This search determined the biaxial strain in the (0001) plane at which the volume per atom of Sc2GaInSe6 (R3) equalled 24.04 Å³ within 0.05 Å³, using PBEsol in VASP 6.6.1. Only the settings -2, -1, 0, +1 and +2 % were open to calculation.

A first calculation at 0 % yielded 23.59 Å³. The value so far was too low. Since stretching a crystal usually gives it more volume, the next run used +1 %, which gave 23.82 Å³. A straight line through the last two runs reached the target at about +2.0 %. The nearest available setting, +2 %, gave 24.04 Å³. This met the tolerance, and the search stopped after three runs.

A record of all runs, kept in the order in which they were made, follows.

```
strain (%)  volume per atom (Å³)
0                          23.59
1                          23.82
2                          24.04
```